We determine the biaxial strain in the (11-20) plane at which the minimum direct gap of Al2O3 (R-3c) reaches 7.2 eV to within 0.1 eV, using LAK calculations performed with VASP 6.6.1. The geometries used here were obtained from an earlier relaxation with r2SCAN. The available runs are restricted to settings of -0.75, 0, +0.75 and +1.5 %.

An initial calculation at 0 % yields 7.5 eV. The value lies above the target. To establish the direction of change, a second run at +0.75 % is made, giving 7.4 eV.

The last step went in the right direction but not far enough, so the next run is made further on, at +1.5 %. It gives 7.2 eV. The result agrees with the target of 7.2 eV within the tolerance, which concludes the search.